At which pressure does the lattice parameter a of Th2BiN2 (I4/mmm) come to 3.987 Å, within 0.002 Å? The question is addressed by calculations with PBEsol, carried out in the unnamed plane-wave code. Calculations are available only at 0, 1, 2 and 4 GPa, so the question can be answered only for these settings.

The first run, at 0 GPa, gives 4.031 Å. Given that pressure usually shortens the lattice parameters, and that the present value is too high, the setting 1 GPa follows. Its result is 4.019 Å. Drawing a straight line through the two most recent results puts the target near 3.7 GPa. The closest setting that can be used, 4 GPa, yields 3.988 Å. The result is close enough to the target value of 3.987 Å, so the search ends after three runs.